### Finding a crystal with a given density among crystals that contain cobalt

Goal: a density of 10.23 g/cm³ (tolerance 0.20 g/cm³) among 10 crystals that contain cobalt. Method: PBEsol in VASP, one candidate per run.

Known mean atomic mass of the candidates:

| candidate | mean atomic mass (u) |
|---|---|
| Ta2Co9Mo (R3m) | 82.4 |
| Co2CuPtO4 (P2/c) | 55.1 |
| CoMo (P4/mmm) | 77.4 |
| Ta2CoNiSi2 (R3m) | 89.3 |
| TiCo4Ir2W (Amm2) | 106.5 |
| Co3O4 (Fd-3m) | 34.4 |
| CoCuPd2O4 (P2/m) | 49.9 |
| CoNi2PtMo4 (P4/mmm) | 94.4 |
| AlCo2Pt (Pmmm) | 85.0 |
| CoCuPtRu (P4mm) | 104.7 |

To choose among the candidates, I rely on earlier results for crystals that contain cobalt, which show that those with a higher mean atomic mass mostly have a higher density. My first calculation was for CoCuPd2O4. It gave 7.88 g/cm³. The result is below the target. Next came Ta2Co9Mo, with a higher mean atomic mass of 82.4 u, which gave 12.03 g/cm³. To bring the value down, I picked Co2CuPtO4, with a lower mean atomic mass (55.1 u), and got 9.25 g/cm³. To bring the value up, I picked CoMo, with a higher mean atomic mass (77.4 u), and got 10.29 g/cm³. This crystal is the one I was looking for.